### Which biaxial strain in the (001) plane gives In5As3N2 (C2) the desired mean nearest-neighbour distance

The goal is a mean nearest-neighbour distance of 2.313 Å for In5As3N2 (C2), within 0.001 Å. We vary the biaxial strain in the (001) plane and calculate with PBEsol in Quantum ESPRESSO. Calculations are available only at -1.5, -1, -0.5 and 0 %.

We start at 0 %. This gives 2.316 Å. The current result is too high. It is known that stretching a crystal usually moves its atoms apart. The search therefore moves to -0.5 %, which gives 2.313 Å. This is within the tolerance of the target, so the search stops.